The goal is the biaxial strain in the (001) plane that brings the strain normal to the plane of ZrNb2N3 (Immm) to 1.55 %, with a tolerance of 0.20 %. The runs use PET-MAD-S 1.6 in UPET. Our setup supports runs at -2, -1, +1 and +2 % only.

The search begins at +1 %, with a result of -1.09 %. The current result is too low, and a crystal that is stretched in a plane usually gets thinner across it. The next run therefore uses -2 % and yields 2.03 %. The next run goes to -1 %, inside the interval from -2 % to +1 % that contains the target. It returns 1.02 %. Between -2 % and -1 % there is no further setting, and the target of 1.55 % sits between their results. Neither is within the tolerance. The search reports -2 % as the closest, at 2.03 %, and estimates by a straight line that the target lies near -1.5 %.